Selection of a crystal by effective hole mass from crystals that contain copper

The aim was to find which of 15 crystals that contain copper had an effective hole mass of 1.0 mₑ, within 0.1 mₑ. The effective hole mass was calculated for one candidate at a time with PBEsol in VASP 6.6.1. For reference, the candidates' minimum direct gaps from earlier calculations were as follows.

```json
[
  {"candidate": "Cu3AgBr4", "structure": "P-43m", "minimum direct gap (eV)": 0.38},
  {"candidate": "ScCuSi2O6", "structure": "C2/c", "minimum direct gap (eV)": 2.94},
  {"candidate": "TlCu2Br3", "structure": "Cmcm", "minimum direct gap (eV)": 1.79},
  {"candidate": "Zn2AlCuS4", "structure": "I-42m", "minimum direct gap (eV)": 1.71},
  {"candidate": "Zn2Cu4SiGeS8", "structure": "C2", "minimum direct gap (eV)": 0.91},
  {"candidate": "Al3CuP2S2", "structure": "P-4m2", "minimum direct gap (eV)": 1.22},
  {"candidate": "Cs2CuAgO2", "structure": "C2/m", "minimum direct gap (eV)": 1.26},
  {"candidate": "AlGaCu2Te2Se2", "structure": "C2", "minimum direct gap (eV)": 0.41},
  {"candidate": "LiCuS", "structure": "half-Heusler", "minimum direct gap (eV)": 0.97},
  {"candidate": "NaCuH2O2", "structure": "C2", "minimum direct gap (eV)": 2.27},
  {"candidate": "Cu8SeSO2", "structure": "F-43m", "minimum direct gap (eV)": 1.18},
  {"candidate": "Al3CuAs2Se2", "structure": "P-4m2", "minimum direct gap (eV)": 0.93},
  {"candidate": "CuAgBr2", "structure": "R3m", "minimum direct gap (eV)": 0.35},
  {"candidate": "Al2Cu2SeS3", "structure": "C2", "minimum direct gap (eV)": 1.51},
  {"candidate": "CsNa2CuTe2", "structure": "P4mm", "minimum direct gap (eV)": 0.50}
]
```

The choice of candidates followed a trend seen in earlier results for crystals that contain copper: where the minimum direct gap was larger, the effective hole mass was mostly larger as well.

Candidate 1, Al3CuP2S2, gave an effective hole mass of 0.6 mₑ. Too low. A larger minimum direct gap was sought, and Al2Cu2SeS3, at 1.51 eV, gave 0.5 mₑ. Against expectation, Al2Cu2SeS3 moved the result away from the target, showing that the minimum direct gap did not account for everything. The search continued. Since the value fell short of the target, Zn2AlCuS4 was chosen for its larger minimum direct gap of 1.71 eV. Its result was 0.6 mₑ. A straight line through the two latest results set the target near a minimum direct gap of 2.51 eV, so NaCuH2O2, at 2.27 eV, was calculated next. It gave 2.7 mₑ. The last two results, joined by a straight line, pointed to a minimum direct gap of about 1.82 eV. Among the remaining crystals, TlCu2Br3 was closest at 1.79 eV, giving 1.0 mₑ. This was the crystal sought, and the search for 1.0 mₑ ended after five runs.